This section searches 12 films that contain nickel for one whose maximum atomic spin moment is 0.803 μB, within 0.100 μB. Each candidate is calculated in turn with WC in SIESTA. Structural relaxation had been done earlier, with PBE. Values of the density of states near the Fermi level for all candidates come from earlier calculations and are shown here.

| candidate | crystal structure | film | DOS within 0.2 eV of the Fermi level (states/eV per atom) |
|---|---|---|---|
| MnNiTe2(10-10) | P-3m1 | 3.5 Å | 0.7 |
| FeNiB2(010) | Amm2 | 8.7 Å | 0.5 |
| MnFe2CoNi2(001) | P2/m | 12.2 Å | 0.7 |
| CoNi3Pd2(010) | Amm2 | 3.7 Å | 1.6 |
| NiPd5(10-10) | P-3m1 | 9.6 Å | 1.8 |
| Fe3Ni2(001) | C2/m | 16.5 Å | 0.9 |
| ZnFeNiSn(110) | P4mm | 8.6 Å | 0.6 |
| Fe2NiPt(110) | Pmmm | 6.4 Å | 0.9 |
| Ni3Pd(111) | Cu3Au type | 4.2 Å | 1.9 |
| FeNi3(111) | Cu3Au type | 8.2 Å | 0.9 |
| MnNi2Sn(110) | Heusler | 8.6 Å | 0.6 |
| MnAlNiPd(110) | P4mm | 8.3 Å | 0.5 |

Since earlier results for films that contain nickel show that those with a higher density of states near the Fermi level mostly have a smaller maximum atomic spin moment, the density of states near the Fermi level of each candidate offered a guide to where its maximum atomic spin moment would lie.

CoNi3Pd2(010) is calculated first. Its maximum atomic spin moment is 2.083 μB. This is above the target, and Ni3Pd(111) is chosen next for its higher density of states near the Fermi level of 1.9 states/eV per atom. It yields 0.761 μB. With this, the search has found the crystal it was looking for after two runs.